# Finding a match for a given maximum zone-centre phonon frequency without LO shift in crystals of three elements

Which of these 11 crystals of three elements has a maximum zone-centre phonon frequency without LO shift of 545.0 cm⁻¹, within 20.0 cm⁻¹? We calculate the maximum zone-centre phonon frequency without LO shift one candidate at a time, using r2SCAN+D3(BJ)-ATM in the unnamed plane-wave code. Known mean atomic mass for all candidates:

| candidate | structure | mean atomic mass (u) |
|---|---|---|
| BaTiO3 | R3m | 46.64 |
| In3AsP2 | Imm2 | 80.22 |
| TaAsBr8 | P2/m | 89.51 |
| Zn2CdTe3 | I-4m2 | 104.33 |
| CdGeO3 | R-3 | 46.61 |
| La4Te3N2 | Pnnm | 107.38 |
| Y2CdS4 | spinel | 59.78 |
| ScBN2 | R-3m | 20.95 |
| CaTiO3 | P4mm | 27.19 |
| Ga5InP6 | Cm | 54.11 |
| W3SeS5 | Cm | 87.87 |

The choice follows a trend seen in earlier results. For crystals of three elements, those with a higher mean atomic mass mostly have a lower maximum zone-centre phonon frequency without LO shift. Run 1 is Ga5InP6. The maximum zone-centre phonon frequency without LO shift comes out at 390.6 cm⁻¹. The result is below target. We move to a lower mean atomic mass and pick CaTiO3 (27.19 u). Result: 660.4 cm⁻¹. The last two results, on a straight line, point to a mean atomic mass of about 38.70 u. CdGeO3 (46.61 u) is nearest and gives 709.2 cm⁻¹. CdGeO3 went the wrong way. So the mean atomic mass is not all that counts. We go on. With the result too high, I selected BaTiO3, which has a higher mean atomic mass of 46.64 u. It yielded 535.8 cm⁻¹. BaTiO3 meets the target with 535.8 cm⁻¹. The search took four runs.